We search among 15 sulfur-doped crystals for one with a change in volume per atom of 3.18 %. A difference of 0.20 % is allowed. Each candidate is calculated in turn with r2SCAN in the unnamed plane-wave code. Earlier calculations give the distance to the site's neighbours of each candidate. The table below lists them.

| candidate | crystal structure | defect | mean distance to neighbours (Å) |
|---|---|---|---|
| Ti3Se4 | P6_3/m | S-doped, cell of 28 atoms | 2.460 |
| Sr3MoO6 | P2_1/c | S-doped, cell of 40 atoms | 2.530 |
| WMoN2 | P3m1 | S-doped, cell of 32 atoms | 2.306 |
| Hf5C3N2 | R-3m | S-doped, cell of 30 atoms | 2.509 |
| Zr3InN2 | P6_3/mmc | S-doped, cell of 36 atoms | 2.484 |
| BaRuO3 | R-3m | S-doped, cell of 30 atoms | 2.319 |
| GaAs | wurtzite | S-doped, cell of 48 atoms | 2.484 |
| KCdSb | P4/nmm | S-doped, cell of 24 atoms | 2.892 |
| LaClO | P4/nmm | S-doped, cell of 48 atoms | 3.482 |
| Ac2BrClO2 | P4mm | S-doped, cell of 24 atoms | 3.638 |
| MnB2 | P6/mmm | S-doped, cell of 24 atoms | 1.891 |
| Ta2VO6 | P4_2/mnm | S-doped, cell of 36 atoms | 2.313 |
| CdCuAgSnSe4 | I-4 | S-doped, cell of 40 atoms | 2.460 |
| Nb2CN | Imm2 | S-doped, cell of 32 atoms | 2.386 |
| NbGaO4 | C2/m | S-doped, cell of 36 atoms | 2.253 |

Among sulfur-doped crystals, a larger distance to the site's neighbours mostly goes with a smaller change in volume per atom. Earlier results show this. It guides our choice.

The search begins with S-doped Hf5C3N2, which gives 2.50 %. The value is below the target. Next comes S-doped Nb2CN, whose distance to the site's neighbours is smaller at 2.386 Å. The result is 2.72 %. A linear estimate through the two most recent results gives a distance to the site's neighbours of about 2.129 Å. Of the candidates still available, S-doped NbGaO4 lies nearest at 2.253 Å, and its result is 3.29 %. It is within the tolerance, so the search ends with this crystal.